**Selection of a crystal with a target Young's modulus from crystals of space group P6_3mc**

The target is a Young's modulus of 60.83 GPa, within 2.00 GPa, among 12 crystals of space group P6_3mc. The Young's modulus is obtained for one candidate at a time from rVV10 calculations in the unnamed plane-wave code. Earlier calculations provide the mean nearest-neighbour distance for each candidate, as given in the following table.

| candidate | mean nearest-neighbour distance (Å) |
|---|---|
| GaInSe2 | 2.611 |
| NiO2 | 1.895 |
| NiS2 | 2.288 |
| In2SeS | 2.633 |
| NiSe2 | 2.427 |
| GaInS2 | 2.474 |
| ZnPbTe2 | 2.803 |
| ZnPbS2 | 2.486 |
| WTeSe | 2.646 |
| TiSeS | 2.483 |
| ZrTeSe | 2.808 |
| ZrSeS | 2.631 |

Among crystals of space group P6_3mc, a larger mean nearest-neighbour distance has mostly gone with a lower Young's modulus in earlier results, and the search makes use of this.

For NiSe2, the first candidate, the calculated Young's modulus is 45.20 GPa. Since the value is too low, a candidate with a smaller mean nearest-neighbour distance follows, namely NiS2 with 2.288 Å. The calculation gives 60.66 GPa. This crystal is the one looked for, and no further candidates need to be examined.